Task: set the thickness of a film with (11-20) faces so that the ionisation energy of In2SbAs (R3m) is 4.658 eV, within 0.010 eV. Method: PBE+D3(BJ). Program: CP2K 2026.2. Before these calculations, the structures had been relaxed with PBEsol. Calculations can be done at 4.5, 6.7, 8.9 and 11.2 Å and at no other setting.

First run at 8.9 Å. Result: 4.630 eV.

Too low. With one run, the way to go is unclear. The second run, at 6.7 Å, gives 4.655 eV.

At 6.7 Å, the result is 4.655 eV. The target is met after two runs.